## Selecting from crystals of space group Imm2 by effective hole mass

We search 8 crystals of space group Imm2 for one with an effective hole mass of 0.61 mₑ to within 0.04 mₑ. Candidates are calculated one after another using r2SCAN in VASP.

The band gap of each candidate is known from earlier calculations and is listed in the following table.

| candidate | band gap (eV) |
|---|---|
| LaScAl2O6 | 4.162 |
| Zn2BeS3 | 3.523 |
| Ga2Se2S | 1.797 |
| B3AsP2 | 1.332 |
| LaSc3S6 | 1.376 |
| Al2GaSb3 | 1.052 |
| Ga5SbAs2P2 | 0.843 |
| YScBN3 | 1.096 |

Earlier results for crystals of space group Imm2 show that those with a larger band gap mostly have a larger effective hole mass. This tendency guides the choice among the candidates.

A first calculation for B3AsP2 yields 0.26 mₑ.

The value falls short of the target, so we turn to a larger band gap and calculate LaSc3S6 (1.376 eV), which yields 0.63 mₑ.

This crystal is therefore the one that was sought, and the search ends after two runs.